Screening crystals that contain aluminium for a target minimum optical phonon frequency

There are 12 crystals that contain aluminium. We need one with a minimum optical phonon frequency of 61 cm⁻¹ within 5 cm⁻¹. Each candidate is run separately with PBEsol in VASP.

Earlier calculations give the bulk modulus of each candidate:

| candidate | structure | bulk modulus (GPa) |
|---|---|---|
| Al6AsP5 | P3m1 | 84 |
| VAlC2 | P6_3mc | 164 |
| Al3InNi4 | Im-3m | 164 |
| AlCo2Ir | P4/mmm | 243 |
| AlHO2 | Pmn2_1 | 179 |
| Ti2TaAl3 | Pmmm | 136 |
| BaLaAlO4 | I4mm | 147 |
| Al2NiMo | Heusler | 168 |
| Y2ScAlN4 | R-3m | 192 |
| ScAl2InN4 | I-4 | 169 |
| AlGa2AsN2 | Imm2 | 128 |
| LaScAl2O6 | P-3m1 | 177 |

Earlier results for crystals that contain aluminium show that a higher bulk modulus mostly goes with a higher minimum optical phonon frequency. This guides the choice.

Start: VAlC2, with a minimum optical phonon frequency of 117 cm⁻¹. Above target. Next candidate: AlGa2AsN2, whose bulk modulus is lower at 128 GPa. Result: 102 cm⁻¹. Too high. Next is a crystal with a lower bulk modulus: Al6AsP5, at 84 GPa. It gives 54 cm⁻¹. The search ends here without a match. The expected bulk modulus lies between 84 GPa and 128 GPa. This follows from the data collected and the rule used to pick candidates. The untried candidates all lie outside this range. Al6AsP5 came closest, with 54 cm⁻¹.